Which of 12 crystals that contain strontium has an elastic constant C33 of 219 GPa, within 10 GPa? We calculate the elastic constant C33 with MACE-MPA-0 in MACE 0.3.16, one candidate at a time. Here are the values of mean nearest-neighbour distance for the candidates, known from earlier calculations.

| candidate | structure | mean nearest-neighbour distance (Å) |
|---|---|---|
| Sr2InPO6 | P4/mmm | 2.037 |
| SrZrPd4Si4 | P4mm | 2.550 |
| BaSr2Ti3O9 | P-3m1 | 2.144 |
| SrNbAl2O6 | P-3m1 | 1.922 |
| SrAu2SnO4 | P-3m1 | 2.094 |
| SrCeO3 | P3m1 | 2.311 |
| BaSrNbO4 | I4mm | 2.217 |
| SrCd2Bi2 | P-3m1 | 3.088 |
| Sr2TaInO6 | P4/mmm | 2.170 |
| SrRuSO2 | P4/mmm | 2.275 |
| Sr2HfTaO6 | P4/mmm | 2.207 |
| BaSrIrO4 | I4mm | 2.190 |

We can use what earlier results tell us about crystals that contain strontium. In these, the ones with a larger mean nearest-neighbour distance mostly have a lower elastic constant C33, and this steers the search. The first candidate is SrRuSO2, and its elastic constant C33 comes out at 78 GPa. The value lies below the target, so we turn to SrNbAl2O6, whose mean nearest-neighbour distance of 1.922 Å is smaller. It comes out at 307 GPa. From a straight line through the previous two results, the target should sit at a mean nearest-neighbour distance near 2.058 Å. The best match left is Sr2InPO6, whose mean nearest-neighbour distance is 2.037 Å, and it gives 222 GPa. This is the crystal that meets the target, found after three runs.